Which of 9 crystals of the WC type has a degree of spin polarisation near the Fermi level of 67 %, within 2 %? Candidates are calculated one after another with PBE in GPAW 26.7.0. The geometries used here come from an earlier relaxation with PBEsol. For every candidate the mean atomic mass is already available:

```
candidate  mean atomic mass (u)
FeCu                      59.70
FePd                      81.13
FePt                     125.46
VC                        31.48
CoRh                      80.92
HfV                      114.72
CoAg                      83.40
FeCo                      57.39
CoCu                      61.24
```

The choice is guided by earlier results for crystals of the WC type: those with a higher mean atomic mass mostly have a higher degree of spin polarisation near the Fermi level.

1. The search opens with VC, whose degree of spin polarisation near the Fermi level comes out as 9 %.
2. The value is below the target. A candidate with a higher mean atomic mass, CoAg at 83.40 u, gives 71 %.
3. Joining the two latest results by a straight line points to a mean atomic mass of roughly 80.05 u. CoRh, with 80.92 u, is nearest among those left and yields 5 %.
4. Since the result falls short of the target, FePd follows, its mean atomic mass being higher at 81.13 u. The result is 68 %.

This crystal matches the target of 67 % and is the one that was looked for. The search ends after four runs.